At which share of Ga replaced by Al does the formation energy of Ga3InO6 (Cm) reach -2.76 eV/atom, within 0.04 eV/atom? We answer this with MACE-MPA-0 calculations in MACE. We can only run the calculations at 0, 33.3, 66.7 and 100 %.

At 66.7 %, the first run gives -2.47 eV/atom. This is too high. One run does not show which way to go, so we try 100 %. It gives -2.74 eV/atom. The result meets the tolerance. We stop here.